Formation energy of MgGeTe3 (Pm) tuned by share of Mg replaced by Zn

Calculations with PBEsol in VASP were used to find the share of Mg replaced by Zn that brought the formation energy of MgGeTe3 (Pm) to -0.2511 eV/atom, within 0.0100 eV/atom. Settings available for the runs: 0, 25, 50, 75 and 100 %. Nothing in between could be run.

The series began at 50 %, with a result of -0.1542 eV/atom. Since the value was too high and one run gave no direction, the next run was placed at 75 %. Result: -0.1000 eV/atom. A linear estimate placed the target at about 5 %. The run was made at 0 % instead, as the nearest possible setting, and gave -0.2578 eV/atom. That met the target within the tolerance. The search was closed after three runs.